## Adjusting the biaxial strain in the (100) plane to set the mean nearest-neighbour distance of BiSbTe2S (Cm)

The search concerned BiSbTe2S (Cm): at which biaxial strain in the (100) plane would its mean nearest-neighbour distance be 2.9002 Å, within 0.0004 Å? It was carried out with PET-OMat-S+D3(BJ) in UPET. No settings other than -1.6, -0.8, 0, +0.8 and +1.6 % could be used for the runs.

The first run, at 0 %, gave 2.9036 Å. The current result was too high. As stretching a crystal usually moves its atoms apart, the setting was moved to −1.6 %, where the value came out at 2.9000 Å.

This lay within the tolerance of the target, and the search ended there after two runs. An interpolation between the runs placed a value of exactly 2.9002 Å at about −1.511 %.